At which strain along [11-20] under uniaxial stress does the band gap of Se (P3_221) come to 0.43 eV, within 0.01 eV? This is determined with PBEsol in Quantum ESPRESSO 7.5. Structural relaxation was carried out beforehand with PBE+D3(BJ). Calculations are available only at -0.8, 0, +0.8 and +1.6 %.

The calculation at 0 % comes first and gives 0.40 eV. The result is below the target. To find the direction, a second run is made at -0.8 %, which gives 0.38 eV.

Since the last step went the wrong way, +0.8 %, on the other side, comes next and gives 0.43 eV. This meets the target within tolerance, which ends the search.